**Adjusting biaxial strain in its plane to reach a target band gap for Ge2SeS (single layer)**

Which biaxial strain in its plane gives Ge2SeS (single layer) a band gap of 1.251 eV, within 0.030 eV? Each run is a PBEsol calculation in GPAW. Calculations can be done at 0, +1, +2 and +4 % only.

Initial setting 0 % gives 0.994 eV. With the first run at one end of the range and its value too low, there is only one direction left to search. +1 % comes next and yields 1.119 eV. From a linear estimate, the target lies at about +2.1 %. Running the nearest setting, +2 %: 1.194 eV. Not far enough yet. +4 %, further on, yields 1.334 eV. The target of 1.251 eV falls between the results of two adjacent settings, +2 % and +4 %. Both miss the tolerance, so the search stops without a match. The best available is +2 % at 1.194 eV. A linear estimate places the target at about +2.8 %.